Target: a shear modulus of 17.0 GPa, within 3.0 GPa, among 11 crystals that contain tin. Candidates are computed one by one using SevenNet-l3i5+D3(BJ) in SevenNet.

From earlier calculations, the candidates have the following formation energies:

| candidate | structure | formation energy (eV/atom) |
|---|---|---|
| Pt2SnS6 | P-31m | -0.47 |
| Si3SnO8 | Pmm2 | -2.34 |
| Sn3SeS5 | P3m1 | -0.51 |
| SiSnS4 | P-4m2 | -0.50 |
| PtSnSe2S2 | Pm | -0.43 |
| GeSn3O8 | P2/m | -1.71 |
| Mg2GeSnO6 | R3 | -2.17 |
| Hf2SnS6 | C2/m | -1.31 |
| Ba2ZrSnO6 | P4/mmm | -2.83 |
| TiSn2Se3S3 | P3m1 | -0.69 |
| Cd4SiSnO8 | P2/m | -1.54 |

Among crystals that contain tin, a higher formation energy has mostly gone with a lower shear modulus in earlier results. The choice follows this.

For Hf2SnS6, the first candidate, the result is 25.8 GPa. Too high. Next is TiSn2Se3S3, with the higher formation energy of -0.69 eV/atom, giving 19.6 GPa. That matches 17.0 GPa within tolerance, and this crystal is the one looked for, found after two runs.